Among 11 films that contain gallium, we are looking for one with a minimum direct gap of 1.66 eV, within 0.05 eV. We compute the minimum direct gap for one crystal after another, using PBEsol in VASP 6.6.1.

Earlier calculations give us the mean nearest-neighbour distance of every candidate, as listed here:

```
candidate          crystal structure                    film  mean nearest-neighbour distance (Å)
Al4GaSb5(11-20)                  R3m                   8.7 Å                                2.656
GaN(10-10)                         –  8 Å, Ga at the surface                                1.872
Al4GaSb2P3(11-20)                R3m                   8.1 Å                                2.434
Ga3As2P(100)                    Imm2                   7.9 Å                                2.369
MgScGaO4(11-20)                  R3m                   6.6 Å                                1.924
Ga2AsN(11-20)                   P3m1                   5.4 Å                                2.034
Al3Ga2AsP4(11-20)                R3m                   7.8 Å                                2.344
AlGaInSb3(100)                  Imm2                   8.9 Å                                2.684
AlGaO3(11-20)                    R-3                   9.8 Å                                1.853
AlGa2In2P5(010)                 Imm2                   7.9 Å                                2.381
YGa3O6(0001)                       –   9 Å, Y at the surface                                1.925
```

Earlier results for films that contain gallium show that those with a larger mean nearest-neighbour distance mostly have a smaller minimum direct gap, and we use this to guide the choice. We start with Al3Ga2AsP4(11-20), and its minimum direct gap comes out as 1.41 eV. With the value below the target, Ga2AsN(11-20) is tried next for its smaller mean nearest-neighbour distance of 2.034 Å. The result is 0.98 eV. Ga2AsN(11-20) doesn't follow the rule of thumb, since its result lies further from the target. So there is more to it than the mean nearest-neighbour distance. As the result falls short of the target, AlGaO3(11-20), with a smaller mean nearest-neighbour distance of 1.853 Å, is calculated next and gives 2.33 eV. The linear estimate from the last two results is a mean nearest-neighbour distance of about 1.943 Å. We take YGa3O6(0001) (1.925 Å), the closest one left, and get 1.67 eV. That matches the target of 1.66 eV, and we can stop after four runs.